Finding the strain along [0001] under uniaxial stress at which HfSiC2 (P3m1) reaches a wanted minimum direct gap

This search targets a minimum direct gap of 1.04 eV (within 0.02 eV) for HfSiC2 (P3m1), varying the strain along [0001] under uniaxial stress. All runs use PBEsol in ABINIT. Runs can be performed at -2, -1, 0, +1 and +2 %, but not at any intermediate setting.

The first calculation, at −1 %, yields 1.42 eV. Too high so far. To see which way to move, we add a run at +1 %, giving 1.16 eV.

By a linear estimate the target lies near +1.9 %. The nearest setting we can use is +2 %, which gives 1.05 eV. That result meets the target of 1.04 eV within the tolerance, and we stop after three runs.

For reference, all of these runs are collected below in the order they were carried out.

```
strain (%)	minimum direct gap (eV)
-1	1.42
1	1.16
2	1.05
```